Screening crystals of space group C2 for a target band gap

Objective: one of 13 crystals of space group C2 with a band gap of 5.15 eV, to within 0.20 eV. Method: PBE in GPAW 26.7.0, one candidate per run. Crystal structures were relaxed beforehand with PBEsol.

The candidates and their known mean atomic mass:

```
candidate,mean atomic mass (u)
BaLaBiCl8,69.9
ZrSi3O8,25.3
MgHgSnSe2S2,80.8
LiAgP2S6,36.9
TiWSi2Ge2,72.2
CO2,14.7
NaGaSiGeO6,28.9
Nb4AsP3,67.4
In4Cu3AgS8,63.4
Si2GeSnO8,31.3
In6BiSbAs2P2,102.6
Al6SbAs2P3,43.9
NbNiSi2Ge2,58.8
```

The selection is guided by earlier results for crystals of space group C2: in these, the band gap mostly falls as the mean atomic mass rises.

The first candidate, Si2GeSnO8, gives a band gap of 3.46 eV.

The value falls short of the target. CO2, whose mean atomic mass is lower at 14.7 u, is calculated next. It gives 7.54 eV.

The last two points, taken as linear, give a mean atomic mass of about 24.4 u for the target. The nearest remaining candidate, ZrSi3O8 with 25.3 u, gives 5.24 eV.

As this result lies within tolerance of the target value, this crystal is the one sought.